Goal: a strain normal to the plane of 0.52 % for ZrTiO4 (Cmmm), within 0.07 %, by tuning the biaxial strain in the (100) plane. Calculations: PET-MAD-S 1.6 in UPET. I can only run the calculations at -1.6, -0.8, +0.8 and +1.6 %.

First setting tried: +0.8 %. Result: -0.35 %. Result is too low. From physics, a crystal that is stretched in a plane usually gets thinner across it. Next I ran -0.8 %, and it gave 0.37 %.

The last step went the right way but not far enough, so I went further, to -1.6 %. It gives 0.74 %. Neither -1.6 % nor -0.8 % gets within tolerance of the target, although 0.52 % lies between their results and they are adjacent settings. I note -0.8 % as the closest, with 0.37 %. A straight line through both results crosses 0.52 % at about -1.12 %.